Among 12 crystals that contain barium, which reaches a Young's modulus of 73.5 GPa to within 6.0 GPa? SevenNet calculations with SevenNet-l3i5, one candidate at a time, will tell. Earlier calculations give the following volumes per atom for the candidates.

```
candidate	structure	volume per atom (Å³)
BaHgS2	R-3m	39.932
BaLaRu2O6	Fm-3m	13.089
Ba2TiWO6	P4/mmm	13.860
BaCa4Si3	P4/mmm	30.135
Ba3MgP2O	P4/mmm	32.668
Ba2CuO2F	R-3m	22.674
Ba2SrZr2Nb2O12	R-3m	14.936
BaMnCu2	P4/mmm	19.771
Ba2TaCoO6	P4/mmm	13.818
Ba3MgZn2B3O9F3	R3	14.168
BaRu2SnO6	P4/mmm	12.887
Ba2Fe4Se3S3	Amm2	21.515
```

The volume per atom serves as a guide here, since earlier results for crystals that contain barium show that a larger volume per atom mostly comes with a lower Young's modulus. The first candidate is BaLaRu2O6, with a Young's modulus of 151.7 GPa. Since that is too high, Ba2CuO2F, with a larger volume per atom of 22.674 Å³, is next. Result: 31.2 GPa. From the last two results, a linear estimate puts the target near a volume per atom of 19.309 Å³. The next candidate is therefore BaMnCu2, with 19.771 Å³. It gives 69.4 GPa. The target is met by BaMnCu2, at 69.4 GPa, found after three runs.